The target is a Debye temperature of 431.66 K, within 10.00 K. The candidates are 12 crystals that contain hafnium. One candidate at a time is calculated with SevenNet-0 in SevenNet. The mean atomic mass of each candidate is already known. The table lists it.

\begin{tabular}{lrr}
\hline
candidate & structure & mean atomic mass (u) \\
\hline
Sr4Hf3NbO12 & P-1 & 58.5 \\
Hf2TiNbO8 & Pmmm & 52.1 \\
Zr3Hf4Al & P-6m2 & 126.8 \\
Zr2Hf2NbN5 & C2/m & 70.2 \\
Mg2HfGeO6 & R3 & 39.6 \\
Sr3HfSn2O9 & P4/mmm & 54.9 \\
HfWSiGeO8 & Imm2 & 49.3 \\
Hf3NbAl12 & Im-3m & 59.5 \\
HfTiSiGeO8 & Imm2 & 37.9 \\
ZrHfW3Mo & R3m & 152.9 \\
BaSrHfTiO6 & Amm2 & 54.7 \\
Ba2Hf2SO5 & I4/mmm & 74.4 \\
\hline
\end{tabular}

This search draws on earlier results for crystals that contain hafnium. In those, the Debye temperature was mostly lower when the mean atomic mass was higher. The next candidate is chosen accordingly.

1. Candidate one is Sr3HfSn2O9. The calculated value is 494.74 K.
2. The target is lower. Hence Zr2Hf2NbN5 is tried, whose mean atomic mass is higher at 70.2 u. Its value is 456.81 K.
3. If the last two results are joined by a straight line, the target corresponds to a mean atomic mass of roughly 80.3 u. Among those not yet calculated, Ba2Hf2SO5 (74.4 u) is nearest, and the result is 425.69 K.

With this result the search is complete after three runs. This crystal is the answer.